Among 9 crystals of space group P-6m2 that contain arsenic, which one has a Fermi velocity of 4.10 ×10⁵ m/s to within 0.10 ×10⁵ m/s? I find out by calculating candidates one by one with PBE, in GPAW 26.7.0.

The table below gives the known mean atomic mass of all candidates.

| candidate | mean atomic mass (u) |
|---|---|
| Ni2AsI | 79.80 |
| GaIr2As | 132.27 |
| Fe2AsP | 54.40 |
| Cr2SbAs | 75.17 |
| Nb2AsP | 72.93 |
| Ni2SbAs | 78.52 |
| Mn2AsP | 53.94 |
| Ta2AsP | 116.95 |
| Hg2AsF | 123.78 |

I choose candidates with the help of earlier results for crystals of space group P-6m2 that contain arsenic: in these, the mean atomic mass and the Fermi velocity mostly rise together, so a higher mean atomic mass points to a higher Fermi velocity. I start with Ni2SbAs and obtain 5.61 ×10⁵ m/s. Too high. I therefore pick Mn2AsP, whose mean atomic mass is lower at 53.94 u, and obtain 3.14 ×10⁵ m/s. A straight line through the last two results puts the target at a mean atomic mass of about 63.49 u. Of the candidates left, Fe2AsP comes nearest with 54.40 u, and it gives 2.71 ×10⁵ m/s. This goes against the rule: Fe2AsP lies further from the target than before. So mean atomic mass alone does not settle the matter, and I continue. Since the result lies below the target, I choose a candidate with a higher mean atomic mass. It is Cr2SbAs (75.17 u), and the result is 4.07 ×10⁵ m/s. The search is complete after four runs, since this is the crystal sought.